Which of the 8 crystals that contain arsenic has a minimum direct gap of 0.683 eV, to within 0.080 eV? The minimum direct gap is calculated for one candidate at a time with r2SCAN+D3(BJ) in VASP. The geometries used here were obtained from an earlier relaxation with r2SCAN. For all candidates, the mean atomic mass is available in advance:

```
candidate   structure  mean atomic mass (u)
Al5In2As6P         Cm                    60
ZnSnAsP          Pmm2                    72
SrZn2As2        P-3m1                    74
Al5As4P           R3m                    47
Al4Ga2AsP5         Cm                    40
AlGaSbAs          R3m                    73
Al5SbAs3P          Cm                    51
Al2AsP            R3m                    40
```

The search draws on a trend seen in earlier results for crystals that contain arsenic, where a higher mean atomic mass mostly comes with a smaller minimum direct gap.

1. For the first candidate, AlGaSbAs, the result is 0.837 eV.
2. The result lies above the target. We therefore move to a higher mean atomic mass and try SrZn2As2 (74 u), which gives 0.714 eV.

The value is close enough to 0.683 eV, so this is the crystal required.